This section determines the biaxial strain in the (0001) plane required for BN (P6_3/mmc) to reach a strain normal to the plane of 0.68 % within 0.08 %. All runs were performed in tblite at the GFN1-xTB level. Only the settings -3, -1.5, +1.5 and +3 % can be used for the runs.

The search was started at +1.5 %, where a value of −0.46 % was obtained.

Because a crystal that is stretched in a plane usually gets thinner across it, a result that is too low indicates on which side the next setting lies. −3 % was therefore run, giving 0.67 %. This is within the tolerance of the target, and the search was ended after two runs.